# A wanted electron affinity among films with (11-20) faces

Question: which of 14 films with (11-20) faces reaches an electron affinity of 2.0 eV, within 0.1 eV? Candidates are taken one by one and calculated with PBEsol in Quantum ESPRESSO 7.5.

Here are the band gaps of all candidates, taken from earlier calculations.

| candidate | crystal structure | film | band gap (eV) |
|---|---|---|---|
| Ge4SnTe4S(11-20) | R3m | 4.2 Å | 0.68 |
| In3Sb2As(11-20) | P3m1 | 9.0 Å | 0.73 |
| GeS(11-20) | R3m | 3.8 Å | 1.01 |
| Ga2AsN(11-20) | P3m1 | 5.4 Å | 0.54 |
| TaAgO3(11-20) | R-3c | 5.5 Å | 2.20 |
| GaInSbAs(11-20) | P3m1 | 8.6 Å | 1.05 |
| Ge2TeSe(11-20) | R3m | 8.1 Å | 0.57 |
| Al2In3As3P2(11-20) | R3m | 6.2 Å | 0.48 |
| Y4TeSeC2(11-20) | – | 7 Å, Te at the surface | 0.66 |
| Ga2SbP(11-20) | P3m1 | 4.1 Å | 1.50 |
| SiC(11-20) | wurtzite | 6.2 Å, H-capped | 3.26 |
| MgCd2O3(11-20) | P3m1 | 5.1 Å | 1.19 |
| ZnCd3Se2S2(11-20) | R3m | 4.1 Å | 2.11 |
| ZnSiN2(11-20) | P3m1 | 4.6 Å | 1.17 |

To choose among the candidates, we use what earlier results show for films with (11-20) faces: a larger band gap mostly comes with a smaller electron affinity.

1. We start with ZnSiN2(11-20). Its electron affinity comes out as 4.5 eV.
2. The result is too high. We move to a crystal with a larger band gap, SiC(11-20) (3.26 eV), which gives 2.0 eV.

That matches the target 2.0 eV within the tolerance, and the search ends after two runs.